# The minimum direct gap of CdAgPO4 (Cmcm) as a function of biaxial strain in the (001) plane, and where it meets the target

For CdAgPO4 (Cmcm), we look for the biaxial strain in the (001) plane that brings the minimum direct gap to 3.67 eV, allowing a tolerance of 0.01 eV. Each run is a calculation with HSE06@PBE in GPAW 26.7.0. Before these calculations, the structures had been relaxed with a different method, PBEsol. The calculations are limited to a fixed set of settings, namely -1.5, -1, -0.5 and 0 %, and no values in between are available.

A first run at 0 % yields 3.59 eV.
The first run used a setting at one end of the available range, and its value came out too low. Only settings on one side remain, so the next run uses −1 %. It gives 3.65 eV.
A straight line through the last two runs reaches the target at about −1.33 %. The nearest available setting is −1.5 %, and it gives 3.67 eV.
This result is within the tolerance, so the search is finished.